At what share of Cd replaced by Zn does the volume per atom of CdTe (zinc blende) reach 28.9 Å³, within 0.3 Å³? This is determined by calculations with PET-OMat-S+D3(BJ) in UPET 0.3.1. Runs can be carried out at the following settings only: 0, 25, 50, 75 and 100 %.

The search begins at 50 %, with a result of 31.3 Å³. The result exceeds the target. To find which way to go, a further run is made at 75 %, which gives 29.7 Å³.

The last step did not go far enough. Continuing to 100 % gives 28.2 Å³. No setting meets the tolerance. The target of 28.9 Å³ lies between the results for 75 % and 100 %, which are neighbouring settings, but neither result is close enough. The closer of the two is 100 %, with 28.2 Å³. A straight line between the two results reaches the target at about 88 %.